One by one, 10 crystals of two elements can be calculated with MACE-MPA-0 in MACE 0.3.16. The question is which of them has a maximum zone-centre phonon frequency without LO shift of 195 cm⁻¹, within 6 cm⁻¹.

The mean atomic masses of all candidates are known from the start:

<table>
<tr><th>candidate</th><th>mean atomic mass (u)</th></tr>
<tr><td>ReW3 (Immm)</td><td>184.43</td></tr>
<tr><td>Al7Pd3 (Im-3m)</td><td>50.81</td></tr>
<tr><td>TiF2 (fluorite)</td><td>28.62</td></tr>
<tr><td>Ag2Bi (P6/mmm)</td><td>141.57</td></tr>
<tr><td>ScZn5 (P6/mmm)</td><td>61.98</td></tr>
<tr><td>Li3P (P6_3/mmc)</td><td>12.95</td></tr>
<tr><td>ScPd3 (Cu3Au type)</td><td>91.05</td></tr>
<tr><td>Cu3Sn (Pmmn)</td><td>77.34</td></tr>
<tr><td>Co3Cu (P-6m2)</td><td>60.09</td></tr>
<tr><td>PtRu2 (I4/mmm)</td><td>132.41</td></tr>
</table>

Within crystals of two elements, earlier results link a higher mean atomic mass to a lower maximum zone-centre phonon frequency without LO shift in most cases. That link steers the choice.

The first candidate is TiF2, with a maximum zone-centre phonon frequency without LO shift of 324 cm⁻¹. Since the result is too high, the search turns to ScPd3, whose mean atomic mass is higher at 91.05 u. Its result is 193 cm⁻¹. That is close enough to the target to end the search, after two runs, with this crystal.